Finding the biaxial strain in the (11-20) plane at which Al2GaAs3 (P3m1) reached the density we wanted

What we set out to find was the biaxial strain in the (11-20) plane that brought the density of Al2GaAs3 (P3m1) to 4.273 g/cm³ within 0.009 g/cm³, using GFN1-xTB calculations in tblite 0.8.0. Only the settings 0, +0.8, +1.6 and +2.4 % are admissible for the calculations.

We started at 0 % and got 4.298 g/cm³. At this point the value was too high. We knew that stretching a crystal usually lowers its density, so we moved to +0.8 %, which gave 4.255 g/cm³. We had bracketed 4.273 g/cm³ between the neighbouring settings 0 % and +0.8 %, but both results missed it by more than the tolerance. +0.8 % was the closer, with 4.255 g/cm³. If we drew a straight line between the two, it met the target at around +0.47 %.